On the density of crystals of space group I4_1/a and the choice of a crystal with a set value

The question is which of 15 crystals of space group I4_1/a has a density of 3.158 g/cm³, within 0.200 g/cm³. The density is calculated with PBE in VASP 6.6.1, one candidate at a time.

The mean atomic mass of each candidate is already known and is listed in the following table.

| candidate | mean atomic mass (u) |
|---|---|
| RbIO4 | 46.1 |
| ZrGeO4 | 38.0 |
| HfGeO4 | 52.5 |
| NaIO4 | 35.6 |
| HfTaO4 | 70.6 |
| KMoO4 | 33.2 |
| ZrHfS4 | 66.3 |
| SrAu2O4 | 77.9 |
| NbO2 | 41.6 |
| KCoO4 | 27.0 |
| KIO4 | 38.3 |
| NiCu2O4 | 35.7 |
| NiAg2O4 | 48.3 |
| Li4HN | 7.1 |
| ZrCo2H4 | 30.4 |

For crystals of space group I4_1/a, earlier calculations indicate that the density is mostly higher where the mean atomic mass is higher. The search made use of this.

The search begins with NiCu2O4, which gives 5.930 g/cm³. As the value is above the target, Li4HN is chosen next for its lower mean atomic mass of 7.1 u, and it gives 1.228 g/cm³. A linear estimate from the two latest results places the target near a mean atomic mass of 18.8 u. The nearest remaining crystal is KCoO4 (27.0 u), which yields 2.644 g/cm³. A straight line through the last two results puts the target at a mean atomic mass of about 34.2 u. Of the remaining candidates, KMoO4 comes closest with 33.2 u, and it gives 3.180 g/cm³. This crystal is therefore the one that was sought, and the search ended there.